At which pressure does the volume per atom of MgTiO3 (R-3) reach 10.377 Å³? We allow a tolerance of 0.030 Å³ and find the answer with rigid-ion Morse calculations in LAMMPS. To answer this, we work with a short list of settings: 0, 3, 6 and 9 GPa. No other settings can be used for the runs.

We begin at 0 GPa. This first run gives 10.568 Å³. The value so far is too high. We know that pressure lowers the volume per atom, so the next setting should lie on the side this points to. We try 6 GPa, which gives 10.219 Å³. A linear estimate from the last two runs puts the target at about 3.3 GPa. The nearest setting we can use is 3 GPa, which gives 10.384 Å³. This is close enough to the target of 10.377 Å³, so the search ends after three runs.